Finding the share of O replaced by S that gives ZrTi3O8 (Cmmm) a chosen volume per atom

At which share of O replaced by S does the volume per atom of ZrTi3O8 (Cmmm) come to 12.6 Å³, within 0.4 Å³? I answered this with calculations using PBEsol in VASP 6.6.1. Only 0, 25, 62.5, 75 and 100 % can be used as settings.

The first run, at 62.5 %, gives 17.0 Å³. This is above the target, and a single run does not show which way to go, so I made a second run at 100 %. It gives 19.9 Å³. A linear estimate from the last two points gives about 6 %, so I chose the nearest available setting, 0 %. This yields 10.9 Å³. A straight line through the last two runs reaches the target at about 19 %. The nearest available setting is 25 %, which gives 12.7 Å³. This is within the tolerance of the target, so I stopped the search here.